Worked exercise: screening crystals of three elements for a given formation energy

The exercise asked which of 9 crystals of three elements had a formation energy of −1.55 eV/atom, within 0.09 eV/atom. The formation energy was calculated with SevenNet-0 in SevenNet, one candidate at a time.

The table below lists the mean nearest-neighbour distance of each candidate, taken from earlier calculations.

```
candidate  structure  mean nearest-neighbour distance (Å)
BaTiO3          Amm2                                2.068
Ti2GeO6         C222                                1.783
Al3Sb2P         P3m1                                2.526
Co2SiGe       P2_1/m                                2.334
Si2SnO6           C2                                1.668
VNi4Si10        R-3m                                2.333
CsW2Se6        Fd-3m                                2.672
Nb2SnC      P6_3/mmc                                2.410
Zr2HfN3         Immm                                2.273
```

For crystals of three elements, earlier results indicated that a larger mean nearest-neighbour distance mostly went with a higher formation energy. We used this to choose among the candidates. The first candidate was CsW2Se6, whose formation energy came out as −0.28 eV/atom. The last value exceeded the target, so Zr2HfN3, with its smaller mean nearest-neighbour distance of 2.273 Å, was calculated next, giving −1.74 eV/atom. The linear estimate from the last two runs was a mean nearest-neighbour distance of about 2.325 Å. Among the crystals left, VNi4Si10, at 2.333 Å, was nearest, and its calculation gave −0.33 eV/atom. The search was closed after three runs. Based on what had been computed and on the rule that steered the choice of candidates, a mean nearest-neighbour distance between 2.273 Å and 2.333 Å was expected for the wanted crystal. No untried candidate fell between those bounds. The result nearest to the goal was −1.74 eV/atom, obtained for Zr2HfN3.